## Finding the pressure that gives BN (wurtzite) a chosen lattice parameter a

This search looks for the pressure that gives BN (wurtzite) a lattice parameter a of 2.5200 Å. The tolerance is 0.0030 Å. Each run uses PBEsol in VASP. Settings are fixed in advance. They are 0, 4, 8 and 16 GPa, and runs are possible at these only.

First run: at 16 GPa, the value is 2.5097 Å. The value so far is too low. It is known that pressure usually shortens the lattice parameters. The next setting is therefore 8 GPa. It gives 2.5255 Å. No setting meets the target. Its value, 2.5200 Å, falls between the results for 8 GPa and 16 GPa. These two settings are neighbours. Both miss by more than the tolerance. 8 GPa comes closest, with 2.5255 Å. Linear interpolation puts the target at about 10.8 GPa.